**Searching among crystals that contain titanium for a given shear modulus**

To find which of 10 crystals that contain titanium has a shear modulus of 100.0 GPa within 4.0 GPa, candidates are calculated one at a time with PET-OMAD-S in UPET.

The following values of formation energy come from earlier calculations on the candidates.

\begin{tabular}{lrr}
\hline
candidate & structure & formation energy (eV/atom) \\
\hline
HfTi3Si8 & Pmm2 & -0.665 \\
Hf3Ti2Si3 & P6\_3/mcm & -0.874 \\
Hf5Ti5Nb2 & Pc & 0.072 \\
ZrHf2TiN4 & Cmmm & -1.937 \\
Ti2AlW & P4\_2/mmc & -0.171 \\
ZrTi2TaSi4Ge4 & C222 & -0.550 \\
TiNbMo2 & Imm2 & -0.135 \\
Ti3AlC & Pm-3m & -0.644 \\
TiNb2N3 & Cmcm & -1.527 \\
Ti3C2N & Immm & -1.324 \\
\hline
\end{tabular}

For crystals that contain titanium, earlier results suggest that the shear modulus is mostly lower where the formation energy is higher. The choice of candidates follows this trend.

1. The search starts with Ti3C2N, whose shear modulus comes out as 171.3 GPa.
2. That is too high, so a crystal with a higher formation energy comes next: Ti2AlW, whose formation energy is -0.171 eV/atom. It gives 62.8 GPa.
3. On a straight line through the two latest results, the target corresponds to a formation energy near -0.566 eV/atom. Next is ZrTi2TaSi4Ge4, the closest of those left at -0.550 eV/atom. It gives 97.9 GPa.

With this result the target is met, and the search among the crystals is complete.